**Searching crystals of space group Cmm2 for a chosen Debye temperature**

Among 11 crystals of space group Cmm2, we want one with a Debye temperature of 549.3 K, give or take 7.0 K. The calculations use SevenNet-l3i5 in SevenNet 0.13.0 and treat one candidate per run. Earlier calculations give the mean nearest-neighbour distance of each candidate, listed in the table below.

```
candidate    mean nearest-neighbour distance (Å)
W2SiGeO8                                    1.89
Mg2BiSb3O12                                 2.03
HfTiNb2O8                                   2.04
SiGePb2O8                                   1.91
SiGeSn2O8                                   1.89
MnFe2NiB2                                   2.13
Mg2Bi3SbO12                                 2.07
Hf2SiGeO8                                   1.89
ZrAg2PbTe4                                  2.86
Ba3Ti2SnO9                                  2.13
Hf2TaWO8                                    2.04
```

To choose the next candidate, the workflow relies on earlier results for crystals of space group Cmm2: in these, a larger mean nearest-neighbour distance mostly comes with a lower Debye temperature. For the first candidate, SiGePb2O8, the calculation gives 421.5 K. That is too low, so the next candidate has a smaller mean nearest-neighbour distance: W2SiGeO8, with 1.89 Å. It gives 546.1 K. This crystal therefore meets the target of 549.3 K, and the search is complete after two runs.